Goal: a mean nearest-neighbour distance of 2.412 Å (within 0.003 Å) for Al2AsP (Pm), reached by changing the share of As replaced by Sb. Calculations were done with PET-MAD-S 1.6 in UPET 0.3.1. Only the settings 0, 33.3, 66.7 and 100 % were available for the runs.

At 0 %, the first calculation gave 2.396 Å. After the first run at the end of the range gave too low a value, the only settings left were on one side of it. We ran 33.3 % next. The result was 2.414 Å. This was within the tolerance, so the search ended after two runs. Exactly 2.412 Å would lie at about 29.6 %, interpolated between the runs.